The task is to find the share of Ga replaced by Al at which Ga3In4As7 (C2) has a lattice parameter a of 13.373 Å, within 0.002 Å. Calculations with PBE, run in CP2K 2026.2, provide the answer. The available runs cover 0, 33.3, 66.7 and 100 % and nothing in between.

The first run, at 0 %, gives 13.411 Å. The search began at one boundary of the settings, where the value proved too high. Moving to the only side left, it tries 66.7 % and finds 13.379 Å. The last step was in the right direction but too small. Pushing on to 100 % gives 13.373 Å. This lies close enough to the target to end the search.

All of the runs discussed above are gathered here in the order they were performed.

| share replaced (%) | a (Å) |
|---|---|
| 0 | 13.411 |
| 66.7 | 13.379 |
| 100 | 13.373 |